Screening films with (001) faces that contain titanium for a target surface energy

Calculations with r2SCAN in the unnamed code were made, one candidate at a time, to find which of 12 films with (001) faces that contain titanium reached a surface energy of 1.77 J/m², within 0.07 J/m². Values of the mean nearest-neighbour distance for all candidates came from earlier calculations and are shown below.

| candidate | crystal structure | film | mean nearest-neighbour distance (Å) |
|---|---|---|---|
| Ti(001) | fcc | 6.1 Å | 2.79 |
| TiSe(001) | Pnma | 9.4 Å | 2.54 |
| ZrTi4N5(001) | I4/m | 6.4 Å | 2.06 |
| TiN(001) | rock salt | 8.5 Å | 2.04 |
| TiC(001) | rock salt | 6.4 Å | 2.12 |
| TiO2(001) | Pnma | 18.1 Å | 1.83 |
| TiMo2Si6(001) | C222 | 13.0 Å | 2.50 |
| Ti2MoSi6(001) | C222 | 6.5 Å | 2.55 |
| Ti2N(001) | rutile | 7.6 Å | 2.00 |
| TiIr2WO8(001) | Immm | 9.8 Å | 1.94 |
| HfTiO4(001) | P2/c | 5.1 Å | 1.91 |
| TiCu(001) | P4/nmm | 11.8 Å | 2.57 |

Among films with (001) faces that contain titanium, earlier results had shown that a larger mean nearest-neighbour distance was mostly accompanied by a higher surface energy. I used this to choose the next candidate. The calculation for TiIr2WO8(001), the first candidate, gave 1.02 J/m². This was too low, so a crystal with a larger mean nearest-neighbour distance was tried next: TiMo2Si6(001), with a mean nearest-neighbour distance of 2.50 Å. It gave 2.17 J/m². As the result lay above the target, TiC(001) was taken next for its smaller mean nearest-neighbour distance of 2.12 Å, and it gave 1.83 J/m². The search therefore ended with this crystal, which came within the tolerance of the target.